## Searching crystals that contain niobium for a target formation energy

Using MACE-MPA-0 in MACE 0.3.16, candidates from 11 crystals that contain niobium are calculated one after the other until one has a formation energy within 0.0900 eV/atom of -1.9831 eV/atom. The table below collects the mean nearest-neighbour distance of each candidate, known from previous calculations.

\begin{tabular}{lrr}
\hline
candidate & structure & mean nearest-neighbour distance (Å) \\
\hline
TiNbCN & Pmm2 & 2.21 \\
TiTa3Nb4C4 & P3m1 & 2.18 \\
Na2NbBiO6 & R3 & 2.10 \\
TaNbAl6 & C2/m & 2.67 \\
Ba2NbSbO6 & P4/mmm & 2.25 \\
Ta3Nb2VN3 & Cm & 2.11 \\
Nb3Al5 & Pmmm & 2.76 \\
Nb2V2CN3 & Imm2 & 2.12 \\
Ta3NbC4 & C2/c & 2.23 \\
ZrNbPb2O6 & Fm-3m & 2.22 \\
HfNbSiGeO8 & Cm & 1.88 \\
\hline
\end{tabular}

Earlier results for crystals that contain niobium show that those with a larger mean nearest-neighbour distance mostly have a higher formation energy. This guides the choice among the candidates. TaNbAl6 is calculated first and gives -0.3908 eV/atom. The result lies above the target, so the search moves to a smaller mean nearest-neighbour distance. Ta3NbC4, at 2.23 Å, gives -0.6178 eV/atom. Too high. Next is HfNbSiGeO8, which has a smaller mean nearest-neighbour distance (1.88 Å), giving -2.6108 eV/atom. Below target, so the next pick is Na2NbBiO6, whose mean nearest-neighbour distance, 2.10 Å, is larger. Result: -1.9272 eV/atom. This is the crystal we were looking for, so the search stops here.